To pin down the biaxial strain in the (010) plane at which AlIn6As6P (Cm) had a mean nearest-neighbour distance of 2.574 Å, within 0.001 Å, a series of SevenNet-0+D3(BJ) runs was made in SevenNet. Only a fixed set of settings was available for the simulations: -1, 0, +1 and +2 %.

The initial run was made at 0 % and gave 2.564 Å.

With the current value too low, the search drew on a basic fact: stretching a crystal usually moves its atoms apart. Following it, the next run was made at +2 % and gave 2.583 Å.

The last two runs, joined by a straight line, pointed to roughly +1.1 %. At +1 %, the closest setting on offer, the result was 2.574 Å.

This matched 2.574 Å closely enough, and the search was complete.